The task is to find, among 14 films with (100) faces, a crystal whose electron affinity is 2.5 eV to within 0.1 eV. Each candidate is calculated in turn with PBE+D4, using CP2K 2026.2. Before these calculations, all structures were relaxed with a different method, PBEsol.

From earlier calculations we know the band gap of each candidate, and these values are collected in the table that follows.

| candidate | crystal structure | film | band gap (eV) |
|---|---|---|---|
| SiO2(100) | Pna2_1 | 5.1 Å | 6.8 |
| CsSrBr3(100) | Pnma | 4.2 Å | 3.7 |
| Zn3SeS2(100) | Imm2 | 5.8 Å | 2.3 |
| GaIn2As2N(100) | Imm2 | 7.7 Å | 0.8 |
| MgH2(100) | rutile | 20.1 Å | 3.2 |
| GaInAs2(100) | – | 12 Å, As at the surface | 0.9 |
| Ga3In3As5N(100) | – | 12 Å, N at the surface | 0.6 |
| Ga2O3(100) | C2/m | 11.9 Å | 2.2 |
| Sr4Sb2O(100) | I4/mmm | 9.9 Å | 0.4 |
| Ga3In3SbAs5(100) | – | 12 Å, Sb at the surface | 1.0 |
| AlGa4As5(100) | I-4 | 13.5 Å | 0.8 |
| CsAg3S2(100) | C2/m | 7.3 Å | 1.0 |
| CsCNO(100) | Pnma | 11.7 Å | 4.4 |
| MgZn2Te2Se(100) | Imm2 | 6.4 Å | 1.7 |

The choice of candidates is guided by earlier results for films with (100) faces, in which a larger band gap mostly comes with a smaller electron affinity.

We start with MgH2(100), whose electron affinity comes out as 3.0 eV. Too high. A crystal with a larger band gap should bring us closer, so we try CsCNO(100) with 4.4 eV, which gives 1.3 eV. From the last two results, a linear estimate gives a band gap of roughly 3.6 eV. Among the candidates left, CsSrBr3(100) is nearest with 3.7 eV. The result is 2.4 eV. The search among the crystals is complete, since this one meets the target of 2.5 eV.